For InN (wurtzite) we seek the share of In replaced by Ga that brings its shear modulus to 59.86 GPa, allowing a tolerance of 3.00 GPa. The calculations are run with PET-OMAD-S in UPET. It should be borne in mind that the computations are limited to 0, 25, 50, 75 and 100 %.

At 50 % the calculation gives 70.61 GPa.

This is too high, and a single run cannot tell us which way to go, so a second run is made at 100 %. It gives 102.49 GPa.

From a linear estimate, about 33 % should hit the target. The closest available setting is 25 %, and its result is 58.07 GPa.

This meets the target of 59.86 GPa within the tolerance, and the search ends after three runs.